## Strain along [1-100] under uniaxial stress required for a chosen mean nearest-neighbour distance in Ni2SeS (P-6m2)

The aim is to find the strain along [1-100] under uniaxial stress at which Ni2SeS (P-6m2) has a mean nearest-neighbour distance of 2.406 Å to within 0.001 Å, using PBE in Quantum ESPRESSO. The settings open to us are limited to 0, +1, +2 and +3 %.

The run at 0 % comes out at 2.428 Å. Starting from an extreme setting gave a value above the target. That leaves only the settings on one side, and +1 % comes next, at 2.421 Å. Drawing a straight line through the last two results suggests about +3.1 %. The nearest setting we can use is +3 %, giving 2.406 Å. That meets the tolerance, and the search finishes after three runs.